Identification of a crystal with the required minimum direct gap among crystals that contain nitrogen

From 11 crystals that contain nitrogen, a crystal with a minimum direct gap of 0.47 eV, within 0.08 eV, is to be found. Candidates are calculated singly with RPBE in Quantum ESPRESSO. Relaxation of the crystal structures had been carried out with PBE in advance.

Each candidate is listed below together with its known mean atomic mass.

| candidate | structure | mean atomic mass (u) |
|---|---|---|
| Mg3Ga2N4 | C2/c | 30 |
| ScAl5N6 | R32 | 22 |
| Sc2ZrS2N2 | P-6m2 | 39 |
| YGa2BN4 | Pm | 37 |
| AlIn2N3 | I-4m2 | 50 |
| AlGa2N3 | P3m1 | 35 |
| YScAlN3 | Pmmm | 34 |
| ScInN2 | R-3m | 47 |
| Sc3In2N5 | C2/m | 43 |
| YAl7N8 | P3m1 | 24 |
| YScInN3 | Pmmm | 48 |

In choosing among the candidates, use is made of the observation that, for crystals that contain nitrogen, a higher mean atomic mass mostly goes with a smaller minimum direct gap.

YGa2BN4 is calculated first, giving 2.05 eV.

This is too high, so a crystal with a higher mean atomic mass is taken next: AlIn2N3, with 50 u. It gives 0.47 eV.

The search among the crystals ends here, since this one fulfils the condition.